Among 11 crystals of space group I-4m2, we look for a bulk modulus of 70.2 GPa within 5.0 GPa, running PBE calculations in GPAW 26.7.0 for one candidate at a time.

The table shows the formation energy of every candidate, taken from earlier calculations.

| candidate | formation energy (eV/atom) |
|---|---|
| In3Sb2As | −0.1550 |
| Ga2InBi3 | −0.0019 |
| Zn2CdSe2S | −0.6933 |
| Al2GaSb2As | −0.2484 |
| YScP2O8 | −2.8986 |
| TaAlO4 | −2.8322 |
| YCoCuP2 | −0.8178 |
| AlIn2As3 | −0.3133 |
| MgHg2Te3 | −0.4146 |
| Al3SbAs2 | −0.3545 |
| Ti3Pt3SiGe2 | −0.8777 |

The choice follows a trend from earlier results for crystals of space group I-4m2: where the formation energy is higher, the bulk modulus is mostly lower.

We start with In3Sb2As, which gives 41.1 GPa.

Too low. We therefore turn to Zn2CdSe2S, whose formation energy is lower at −0.6933 eV/atom, and obtain 56.4 GPa.

By linear estimate from the last two results, the target lies near a formation energy of −1.1788 eV/atom. The closest remaining candidate, Ti3Pt3SiGe2 at −0.8777 eV/atom, gives 156.3 GPa.

A linear estimate from the last two results suggests a formation energy of roughly −0.7188 eV/atom. The closest remaining candidate is YCoCuP2, with −0.8178 eV/atom, whose calculation yielded 135.4 GPa.

This report ends the search with no match. The results and the search rule narrow the formation energy of the wanted crystal to a range from −0.8178 eV/atom to −0.6933 eV/atom. The candidates we have not yet tried all lie outside that range. Of the results we have, Zn2CdSe2S's 56.4 GPa comes closest.